A search over pressure for the wanted density of Cd5HgSe6 (P-3m1)

Take Cd5HgSe6 (P-3m1). We change its pressure until the density is 7.776 g/cm³, within 0.010 g/cm³. The calculations are LDA, done in CP2K. There are runs at 0, 0.5, 1 and 2 GPa. Those are the only settings we can use.

The search begins at 1 GPa, which gives 7.878 g/cm³. Right now we are too high. From physics, pressure raises the density. So the next run should use 0.5 GPa. That run gives 7.829 g/cm³. The last two runs define a straight line. That line reaches the target around −0.04 GPa. So we go to 0 GPa, which gives 7.779 g/cm³. That result falls inside the tolerance. The search ends here, with three runs in total.

Below is the full list of runs. Each row is one run, in the order it was made.

```
pressure (GPa)  density (g/cm³)
1                         7.878
0.5                       7.829
0                         7.779
```